We search 14 crystals that contain aluminium for a Debye temperature of 451.54 K, allowing 20.00 K. One candidate at a time is calculated with PET-OMat-S in UPET 0.3.1.

The mean atomic mass of each candidate is already known and is listed below.

```
candidate           structure  mean atomic mass (u)
Al2GaAsN2                P3m1                    38
AlGaAu           half-Heusler                    98
SmTi2AlN               P4/mmm                    57
Sc3Al3GaIn4BN12            P3                    38
Al2CuAgTe4                I-4                    92
AlCuIr                   P3m1                    94
Al2Ga3InN6               P31m                    38
AlGa3In2P6                 Pm                    54
Y3Al3In2N8                 Pm                    43
Al4Ga4As3P5                Cm                    48
VAlFe2                Heusler                    47
Al4CdPt                  R-3m                    69
AlGa2PN2                 P3m1                    38
Al3AsP2                  Imm2                    36
```

Earlier results hold a useful trend for crystals that contain aluminium. Their Debye temperatures mostly fall as their mean atomic masses rise, so a higher mean atomic mass points to a lower Debye temperature, and this guides the choice. We start with Al2CuAgTe4 and obtain 204.72 K. Below the target: the next choice is AlGa3In2P6, with a lower mean atomic mass of 54 u, giving 371.66 K. From a straight line through the two latest results, the target lies at a mean atomic mass of roughly 36 u. We take Al3AsP2, with 36 u, and obtain 472.33 K. The result is too high. With a higher mean atomic mass of 38 u, Al2GaAsN2 is next and gives 510.48 K. The rule of thumb fails for Al2GaAsN2, whose result moved away from the target. The mean atomic mass is therefore not the only thing that counts. Since the value is too high, the search moves to a higher mean atomic mass: Al4Ga4As3P5 (48 u), giving 412.27 K. The linear estimate from the last two results places the target near a mean atomic mass of 44 u. The closest candidate left is Y3Al3In2N8 (43 u), which yields 447.75 K. That meets the tolerance. The search ends here after six runs.